We want the share of Zn replaced by Cu at which Zn4SiSn3P8 (C2) has a density of states near the Fermi level of 0.30 states/eV per atom. A deviation of up to 0.01 states/eV per atom is acceptable. The calculations use HSE06 in VASP 6.6.1. Before these calculations, all structures had been relaxed with r2SCAN. The calculations are limited to the settings 25, 50, 75 and 100 %.

Step 1: run at 25 %. The value is 0.18 states/eV per atom. A first result below the target at the outermost setting leaves only one direction open. The search therefore turns to 75 % and finds 0.35 states/eV per atom.

The linear estimate is 60 %. Of the available settings, 50 % is nearest. It yields 0.30 states/eV per atom. The result agrees with the target 0.30 states/eV per atom within the tolerance. We stop after three runs.